Using UPET 0.3.1 with PET-OMat-S, the bulk modulus is calculated for candidates from 10 crystals that contain potassium, one at a time, until one reaches 45.7 GPa within 5.0 GPa. The candidates and their mean nearest-neighbour distance, as obtained in earlier calculations, are tabulated below.

```
candidate          structure  mean nearest-neighbour distance (Å)
KPbP                    Imma                               3.2462
KGdIr2S6              P4/mmm                               2.5147
KIrS2                  P-3m1                               2.6122
CsK3Ag2Bi2                Pm                               3.2819
K3NaH4                  Pmmm                               2.6791
K2InAuI6              P4/mmm                               3.1432
KHf2FeO6                Pmmm                               2.0666
KCaF3       cubic perovskite                               2.4256
KCrSeS                   R3m                               2.6618
K2NbVO6               P4/mmm                               2.1111
```

Among crystals that contain potassium, a larger mean nearest-neighbour distance has mostly gone with a lower bulk modulus in earlier results. This trend is used to choose which candidate to try.

Starting with K3NaH4 gives a bulk modulus of 15.5 GPa.

With the value below the target, a candidate with a smaller mean nearest-neighbour distance is needed, and KCaF3 (2.4256 Å) gives 48.2 GPa.

This crystal is therefore the one being looked for.